Among 11 crystals that contain scandium, we look for one with a band gap of 1.5 eV within 0.1 eV. The band gap is calculated for one candidate at a time with SCAN in VASP 6.6.1. Structure relaxation had been done separately with r2SCAN. The mean atomic mass of each candidate is already known and is listed below.

\begin{tabular}{lrr}
\hline
candidate & structure & mean atomic mass (u) \\
\hline
LaYSc2O6 & R32 & 41.4 \\
Sc3Al3Ga2N8 & Cm & 29.2 \\
ScInN2 & P4/nmm & 46.9 \\
Sc6GaTe2 & P-62m & 66.1 \\
ScAuSi & P-6m2 & 90.0 \\
MgScGe & P6\_3/mmc & 47.3 \\
Y2Sc4AlGaN8 & P1 & 35.4 \\
ScAlN2 & R-3m & 25.0 \\
Sc3Ti2N3O4 & I-4m2 & 28.1 \\
YScIn2N4 & Cm & 52.4 \\
ScAl5N6 & P-4m2 & 22.0 \\
\hline
\end{tabular}

Among crystals that contain scandium, a higher mean atomic mass mostly goes with a smaller band gap. This is known from earlier results. We use it to choose the next candidate.

Starting with Sc3Al3Ga2N8, the result is 1.9 eV. Too high a result calls for a higher mean atomic mass. The candidate LaYSc2O6, at 41.4 u, gives 4.5 eV. The value for LaYSc2O6 went the wrong way. This shows that the mean atomic mass is not the only factor. Since the value is too high, Sc6GaTe2 is taken next for its higher mean atomic mass of 66.1 u. The result is 0.0 eV. The last two results, joined by a straight line, point to a mean atomic mass of about 57.9 u. YScIn2N4 is nearest among those left (52.4 u) and gives 1.5 eV. The crystal therefore meets the target. No further candidates were examined.